**Screening crystals that contain lead by band gap**

Here is the search for a band gap of 1.7 eV, within 0.1 eV, among 12 crystals that contain lead. Each candidate was calculated in turn with r2SCAN in the unnamed code.

From calculations done before, the formation energy of each candidate is as follows:

\begin{tabular}{lrr}
\hline
candidate & structure & formation energy (eV/atom) \\
\hline
SrRu2PbO6 & Pmn2\_1 & -1.5937 \\
TiSnPb2O6 & R3m & -2.0503 \\
Hg3PbSe4 & P-43m & -0.2711 \\
BaZr2PbO6 & Fm-3m & -3.1297 \\
SrTi2PbO6 & P4mm & -2.9923 \\
NaSiPb & P6\_3/mmc & 0.1476 \\
ZrNbPb2O6 & Fm-3m & -2.4020 \\
ZnCu2PbSe4 & I-4 & -0.4138 \\
GePb2C & R3m & 0.9598 \\
ZnHgPbTe3 & Imm2 & -0.2947 \\
CdPb3Te2Se2 & R3m & -0.5616 \\
GeSnPb4 & P3m1 & 0.1903 \\
\hline
\end{tabular}

The guide here was a trend from earlier results for crystals that contain lead, in which a higher formation energy mostly comes with a smaller band gap.

The first candidate was ZrNbPb2O6, and its band gap came out as 0.0 eV.

That is too low, so the next candidate needed a lower formation energy: BaZr2PbO6, with -3.1297 eV/atom. It gave 3.4 eV.

Drawing a straight line through the last two points suggests a formation energy of roughly -2.7659 eV/atom. The closest remaining candidate is SrTi2PbO6, at -2.9923 eV/atom, which gave 2.2 eV.

Unfortunately, the search ended without finding it. What the results and the search rule point to is a formation energy between -2.9923 eV/atom and -2.4020 eV/atom, and there is no untested candidate left in that range. The closest value was that of SrTi2PbO6, at 2.2 eV.